At which biaxial strain in the (0001) plane does the density of Si3As4 (P31c) reach 4.059 g/cm³, within 0.010 g/cm³? This is determined by calculations with PET-MAD-S 1.6+D3(BJ) in UPET. No settings other than -3.6, -2.4, -1.2 and 0 % were considered in the calculations.

The search is started at -3.6 %, where 4.205 g/cm³ is obtained.
The next run used -1.2 %, which gave 4.059 g/cm³. This setting was chosen on the side indicated by physics, since stretching a crystal usually lowers its density and the preceding value was too high.
The target 4.059 g/cm³ is thereby reached within the tolerance, and no further runs were made.